Target: a maximum zone-centre phonon frequency without LO shift of 288.30 cm⁻¹ for GaTe (single layer), within 0.50 cm⁻¹. The setting varied is biaxial strain in its plane, and each run uses LDA in VASP. No settings other than 0, +0.75, +1.5 and +3 % are available for calculation.

The first run, at +0.75 %, gives 290.09 cm⁻¹. The value is too high. With only one run the direction is unknown, so a second run follows at +3 %, giving 282.59 cm⁻¹. The straight line through the two most recent runs meets the target at about +1.29 %. At +1.5 %, the nearest setting, the result is 288.03 cm⁻¹. The result is close enough to the target, and no further runs are needed.

The complete set of runs, listed in the order performed, is as follows.

| strain (%) | max. phonon at Γ, no LO shift (cm⁻¹) |
|---|---|
| 0.75 | 290.09 |
| 3 | 282.59 |
| 1.5 | 288.03 |